## Looking through crystals that contain beryllium for a set value of minimum direct gap

We are looking for a crystal with a minimum direct gap of 5.6 eV, give or take 0.2 eV, among 9 crystals that contain beryllium. Each candidate is calculated in turn with r2SCAN+rVV10, using the unnamed plane-wave code.

From earlier work, the formation energy of each candidate is as follows.

\begin{tabular}{lrr}
\hline
candidate & structure & formation energy (eV/atom) \\
\hline
La2BeSb2Te & P-6m2 & -0.78 \\
Be3CdO4 & I-42m & -2.35 \\
Be4Se3O & P-43m & -1.18 \\
La2BeSb2S & P-6m2 & -0.85 \\
CaBe3O4 & I-42m & -2.78 \\
La2BeSb2Se & P-6m2 & -0.84 \\
BeSO4 & F-43m & -1.94 \\
Be4CdSe2S3 & R3m & -1.00 \\
Be4S3O & P-43m & -1.53 \\
\hline
\end{tabular}

For crystals that contain beryllium, earlier data show a smaller minimum direct gap mostly accompanying a higher formation energy. That trend informs which candidate comes next.

The first candidate is La2BeSb2Te, and its minimum direct gap comes out as 1.1 eV. Too low. Moving to a lower formation energy, we try Be3CdO4 (-2.35 eV/atom), which gives 3.7 eV. The value falls short, so we pick CaBe3O4, with a lower formation energy of -2.78 eV/atom. Result: 5.7 eV. That matches the target of 5.6 eV. Search closed after three runs.